For BN (P-6m2), the biaxial strain in the (0001) plane is sought at which its band gap comes to 4.270 eV, within 0.010 eV, by means of rev-vdW-DF2 calculations performed with VASP 6.6.1. Calculations are available only at 0, +1, +2 and +3 %, so the answer can be given only in terms of these settings.

The first setting tried is 0 %, which gives 4.293 eV. With the first run at one end of the range producing a value that was too high, only settings lying on one side were left to examine. Of these, +2 % came next, and the result was 4.181 eV. Because the results at 0 % and +2 % lie on either side of the target, +1 %, a setting between the two, is chosen next, and it gives 4.237 eV. The search ends without a setting that meets the tolerance. The target of 4.270 eV lies between the results at the neighbouring settings 0 % and +1 %, yet neither comes close enough, the nearer being 0 % with 4.293 eV. A straight line between the two results would reach the target at about +0.4 %.

The table below summarises these runs, each listed in its place in the sequence of the work.

```json
[
  {"strain (%)": 0, "band gap (eV)": 4.293},
  {"strain (%)": 2, "band gap (eV)": 4.181},
  {"strain (%)": 1, "band gap (eV)": 4.237}
]
```